8 crystals of four elements are candidates. Target minimum direct gap: 0.84 eV, within 0.05 eV. Each is calculated in turn with optB88-vdW in SIESTA 5.4.2. All structures had been relaxed with PBE+D3(BJ) before these calculations. Mean atomic mass is known for all candidates and listed here:

| candidate | mean atomic mass (u) |
|---|---|
| GaInSeS (P-6m2) | 74 |
| ScSb3Te3Se3 (R3m) | 103 |
| Sc2Sb2Te5Se (R3m) | 105 |
| GaB3PN3 (Pmm2) | 22 |
| TiSnSeS3 (P3m1) | 57 |
| NbAlAs2Br2 (Pm) | 72 |
| Li2NbPS6 (R3) | 33 |
| Al2AsPO8 (P222) | 24 |

Earlier results for crystals of four elements show that those with a higher mean atomic mass mostly have a smaller minimum direct gap. This guides the choice.

The first candidate, GaB3PN3, gives 1.73 eV.

The result is too high, so TiSnSeS3 follows, its mean atomic mass higher at 57 u. Result 0.36 eV.

The value lies below the target, and a candidate with a lower mean atomic mass is taken: Li2NbPS6 (33 u), which gives 0.87 eV.

This crystal lies within tolerance of the target, and the search is complete.